The task is to find, among 8 crystals of space group Pnma that contain chlorine, one with a minimum direct gap within 0.10 eV of 4.83 eV. Each candidate requires a separate PBEsol calculation in GPAW.

The mean atomic mass of each candidate is already known and is listed below.

\begin{tabular}{lr}
\hline
candidate & mean atomic mass (u) \\
\hline
KClO4 & 23.09 \\
LiClO3 & 18.08 \\
BiSeCl & 107.80 \\
KClO3 & 24.51 \\
BaCl2 & 69.41 \\
PbCl2 & 92.70 \\
CdBiS2Cl & 84.19 \\
TlPbCl3 & 103.59 \\
\hline
\end{tabular}

The choice is guided by earlier results for crystals of space group Pnma that contain chlorine, in which a higher mean atomic mass was mostly accompanied by a smaller minimum direct gap.

1. The first run, on KClO4, yields 5.79 eV.
2. Too high. Next: KClO3, with a higher mean atomic mass (24.51 u). Result: 5.64 eV.
3. The result exceeds the target. The next candidate has a higher mean atomic mass: BaCl2 (69.41 u), giving 4.86 eV.

This crystal is the one sought, and the search ends after three runs.